Using PET-OMat-S in UPET 0.3.1, we look for the biaxial strain in the (0001) plane at which AlGaSbAs (P3m1) reaches a density of 4.682 g/cm³, allowing a deviation of 0.010 g/cm³. It is worth keeping in mind that the runs are limited to a fixed set of settings, namely -1.6, -0.8, 0, +0.8 and +1.6 %.

The search begins at 0 %, where the value is 4.562 g/cm³.

As stretching a crystal usually lowers its density, and the present value is too low, the search moves towards −1.6 %. With this setting we obtain 4.679 g/cm³.

Since this lies within the tolerance, no further runs are needed. In total the search took two runs.